### A set effective hole mass sought among crystals of four elements

Of 10 crystals of four elements, one was sought with an effective hole mass of 1.827 mₑ, within 0.080 mₑ. The effective hole mass was calculated candidate by candidate, using PBEsol in VASP 6.6.1. Known from previous calculations, the band gap of the candidates was as follows.

<table>
<tr><th>candidate</th><th>structure</th><th>band gap (eV)</th></tr>
<tr><td>ZnBeCdTe3</td><td>P3m1</td><td>1.154</td></tr>
<tr><td>Zn3HgPbS5</td><td>R3m</td><td>0.580</td></tr>
<tr><td>YSc2In2N5</td><td>Amm2</td><td>0.481</td></tr>
<tr><td>Y2AlGaO6</td><td>R-3</td><td>4.957</td></tr>
<tr><td>LiHf2BiO6</td><td>R3</td><td>3.053</td></tr>
<tr><td>Mg3Zn5SeS7</td><td>P3m1</td><td>1.681</td></tr>
<tr><td>LuSc5Ta2O14</td><td>C2</td><td>3.360</td></tr>
<tr><td>TaNbP2O10</td><td>Pm</td><td>2.225</td></tr>
<tr><td>Ti4Ni3PtGe4</td><td>P-43m</td><td>0.310</td></tr>
<tr><td>AlCd2AgSe4</td><td>I-42m</td><td>0.712</td></tr>
</table>

The next candidate was chosen using earlier results for crystals of four elements, in which a larger band gap mostly came with a larger effective hole mass. The first crystal calculated was ZnBeCdTe3, with a result of 0.251 mₑ. Since the value was too low, the next candidate needed a larger band gap. LuSc5Ta2O14, at 3.360 eV, was run and gave 1.775 mₑ. That matched the target of 1.827 mₑ within the tolerance, and the search among crystals stopped here.